The share of Se replaced by S required for BiSbTeSe2 (P2/m) to have an effective electron mass of 0.21 mₑ, within a tolerance of 0.01 mₑ, is found through a series of PBE+D3(BJ) calculations in VASP. Runs can be carried out at 0, 50, 75 and 100 %, and at no other setting.

The first run, at 0 %, gives 0.11 mₑ. The value from the first run, made at the end of the available range, is too low. The search accordingly moves to the settings that remain on one side, beginning with 75 %, which gives 0.15 mₑ. Because the previous step fell short, the setting is advanced to 100 %. The result is 0.21 mₑ. The run at 100 % gives 0.21 mₑ, which meets the target of 0.21 mₑ. The search required three runs.